Target: an effective electron mass of 0.358 mₑ, within 0.010 mₑ. Candidates: 12 crystals that contain aluminium. Method: LDA in SIESTA, one candidate per run. The geometries used here were relaxed with PBE in an earlier step. The table lists the minimum direct gap for each candidate, taken from earlier calculations.

```
candidate    structure  minimum direct gap (eV)
AlGaInP3          P3m1                      0.9
Al4SiO8           C2/m                      4.4
Al5GaSb2As4         P1                      0.8
ZnAlInO4           R3m                      1.8
ScAl3O6          P-3m1                      4.1
Al3InN4           P3m1                      1.5
AlGa3InN5          R3m                      0.9
ZnAl2Se4         I-42m                      1.8
AlGaIn2O6           Cm                      1.2
YAlIn2N4            Cm                      0.9
Al2InN3          P-3m1                      2.8
AlGa7As5P3          Cm                      0.7
```

In earlier results for crystals that contain aluminium, those with a larger minimum direct gap mostly have a larger effective electron mass. The choice of candidate follows this trend. The first candidate is Al5GaSb2As4, with an effective electron mass of 0.075 mₑ. A larger minimum direct gap should raise the result, so Al3InN4 (1.5 eV) follows and gives 0.268 mₑ. Below the target. Next is ZnAlInO4, whose minimum direct gap is larger at 1.8 eV, giving 0.246 mₑ. Against the rule of thumb, ZnAlInO4 lands further from the target. The minimum direct gap alone does not decide the outcome, and the search continues. A larger minimum direct gap should raise the result, so Al2InN3 (2.8 eV) follows and gives 0.351 mₑ. This crystal is the one sought, and the search ends.